The question was at which biaxial strain in the (001) plane the strain normal to the plane of La (fcc) comes to -0.54 %, within 0.10 %. I answered it by calculations with PBEsol in the unnamed code. Runs are possible only at the following settings: -2, -1, +1 and +2 %.

A first run at +2 % gave a value of -1.22 %. With the result too low, I relied on the fact that a crystal that is stretched in a plane usually gets thinner across it. That points towards +1 %, which gave -0.60 %. As this is within the tolerance, no further runs were needed. The search took two runs in total.